# Locating a required shear modulus among crystals of space group C2/m

Among 9 crystals of space group C2/m, we seek a shear modulus of 155 GPa, within 6 GPa. Each trial is one PET-OMAD-S calculation in UPET 0.3.1.

From earlier calculations, the candidates have the following values of mean nearest-neighbour distance.

| candidate | mean nearest-neighbour distance (Å) |
|---|---|
| Ta4MoC5 | 2.174 |
| Na3Lu2YS6 | 2.731 |
| Ta6SiC5 | 2.200 |
| InPt4Sb | 2.663 |
| TiTa2Al9 | 2.696 |
| Al5GaN6 | 2.028 |
| WSnTeSe3 | 2.597 |
| Na2Ag4S3 | 2.561 |
| Sr2ZrHfN4 | 2.336 |

Guide: in earlier results for crystals of space group C2/m, the shear modulus is mostly lower where the mean nearest-neighbour distance is larger.

Calculating TiTa2Al9 first yields a shear modulus of 86 GPa. To bring the value up, we choose a smaller mean nearest-neighbour distance. Sr2ZrHfN4 has 2.336 Å and gives 118 GPa. This is too low, so a crystal with a smaller mean nearest-neighbour distance comes next: Ta6SiC5, with a mean nearest-neighbour distance of 2.200 Å. It gives 148 GPa. The last two results, on a straight line, meet the target at a mean nearest-neighbour distance of about 2.168 Å. Nearest among those left: Ta4MoC5, 2.174 Å, giving 157 GPa. Its value matches 155 GPa within the tolerance, so this is the crystal looked for.